At which thickness of a film with (100) faces does the electron affinity of Cs2TiIBrCl4 (I4mm) reach 4.77 eV, within 0.01 eV? This is determined by calculations with LDA in VASP 6.6.1. No settings other than 3.7, 7.4, 11.1 and 14.8 Å were considered in the calculations.

The first run, at 14.8 Å, gives 5.05 eV.
The extreme setting used first gave too high a value. Consequently, only the settings on one side were left to be tried, and the run with 11.1 Å followed, yielding 5.00 eV.
The last step did not go far enough, although in the right direction. The next run is made at 3.7 Å, yielding 4.77 eV.
The target 4.77 eV is thereby reached within the tolerance, and no further runs were made.

The following table lists every run described above, in the order of execution.

| thickness (Å) | electron affinity (eV) |
|---|---|
| 14.8 | 5.05 |
| 11.1 | 5.00 |
| 3.7 | 4.77 |